I want the share of Ti replaced by Cr at which the density of TiN (rock salt) reaches 6.15 g/cm³, within 0.06 g/cm³. I calculate it with MACE-MPA-0 in MACE 0.3.16. Runs are possible at 0, 25, 50 and 100 % only.

Starting point 100 %. Result: 6.33 g/cm³. I started at one end of the available settings and the value was too high. Every remaining setting lies on one side. With 25 % the value is 5.67 g/cm³. The results at 25 % and 100 % bracket the target. At 50 %, between them, I get 6.02 g/cm³. Neither 50 % nor 100 % is within the tolerance, although the target falls between their results. Closest: 50 %, giving 6.02 g/cm³. Linear interpolation puts 6.15 g/cm³ at about 71 %.